### Choice of biaxial strain in the (001) plane for a required density in FeCo (CsCl type)

Task: find the biaxial strain in the (001) plane at which the density of FeCo (CsCl type) reaches 8.25 g/cm³, within 0.01 g/cm³. Calculations use MACE-MPA-0 in MACE. Results can be obtained only for -3, -2, -1 and 0 %.

First run, at 0 %: 8.17 g/cm³.

It is known that stretching a crystal usually lowers its density. The value is too low, so −2 % is the next setting. It gives 8.32 g/cm³.

A linear estimate puts the target near −1.1 %. The run at −1 %, the nearest available, gives 8.25 g/cm³.

This is within the tolerance. The search ends after three runs.